## Band gap of Ge2SnC3 (Imm2) as a function of thickness of a hydrogen-capped film with (010) faces

Ge2SnC3 (Imm2): vary thickness of a hydrogen-capped film with (010) faces until the band gap is 1.93 eV (tolerance 0.06 eV). Calculated with PBE using CP2K 2026.2. Structures relaxed beforehand with PBEsol. Runs are available only at 5, 10, 15 and 20 Å.

Run 1, at 5 Å: 2.65 eV.

Result of the first run is above the target. That run already sat at the limit of the range, so the search can only move one way. 10 Å gives 1.95 eV. The result is close enough to 1.93 eV. Search ends.